I looked for a crystal among 12 crystals that contain tungsten whose formation energy is -0.5717 eV/atom to within 0.0400 eV/atom, computing one at a time with r2SCAN in the unnamed plane-wave code. Previous calculations provide the mean nearest-neighbour distance for each candidate, listed below.

| candidate | structure | mean nearest-neighbour distance (Å) |
|---|---|---|
| TaWMo2CN3 | P3m1 | 2.1612 |
| WMoSi3Ge | P4mm | 2.5932 |
| HfTaWC3 | Imm2 | 2.2201 |
| TaW2CN2 | Cm | 2.1841 |
| Ti3Al2W | P4/mmm | 2.7424 |
| NbW | Cmmm | 2.7861 |
| CrWSbO | P4/nmm | 2.3629 |
| LiWAsO6 | Imma | 1.9018 |
| W3Si | P4_2/nbc | 2.5191 |
| ZrWC2 | P4/mmm | 2.2395 |
| TaW | Fd-3m | 2.7923 |
| Hf3W3Mo2N8 | Pm | 2.1898 |

The choice uses a trend from earlier results for crystals that contain tungsten: where the mean nearest-neighbour distance is larger, the formation energy is mostly higher too.

The first candidate is TaW, with a formation energy of -0.0650 eV/atom. Too high. A smaller mean nearest-neighbour distance should help, so W3Si (2.5191 Å) comes next and yields -0.0460 eV/atom. The result of W3Si moved away from the target, so the mean nearest-neighbour distance is only part of the picture. Since the value is too high, the next candidate is HfTaWC3, whose mean nearest-neighbour distance is smaller (2.2201 Å). Result: -0.5832 eV/atom. This crystal fits, so the search stops.